**Determination of the biaxial strain in the (001) plane required for a given density of Si5GeN8 (Cc)**

Calculations with PBEsol, carried out in VASP 6.6.1, are used to find the biaxial strain in the (001) plane at which Si5GeN8 (Cc) has a density of 3.495 g/cm³, to within 0.010 g/cm³. At settings other than -1, 0, +1 and +2 %, no runs could be done.

Starting at +2 %, one obtains 3.467 g/cm³. The current result is too low, and stretching a crystal usually lowers its density. This fixes the side on which the next setting is chosen. At +1 % the calculation gives 3.517 g/cm³. The settings +1 % and +2 % are adjacent, and the target of 3.495 g/cm³ lies between their results, but neither result falls within the tolerance. The closer of the two is +1 %, with 3.517 g/cm³. Linear interpolation between them reaches the target at about +1.4 %.